Target mean nearest-neighbour distance for In4CuAg (I422) and the strain along [001] under uniaxial stress that yields it

Search for In4CuAg (I422): at what strain along [001] under uniaxial stress is the mean nearest-neighbour distance equal to 2.8322 Å, within 0.0010 Å? Each run is an r2SCAN+D3(BJ) calculation in the unnamed plane-wave code. Runs are available only at 0, +1, +2 and +3 %.

At +2 %, the first run gives 2.8252 Å. The value is too low, and stretching a crystal usually moves its atoms apart. So +3 % comes next. It gives 2.8317 Å. This is within the tolerance. The search ends.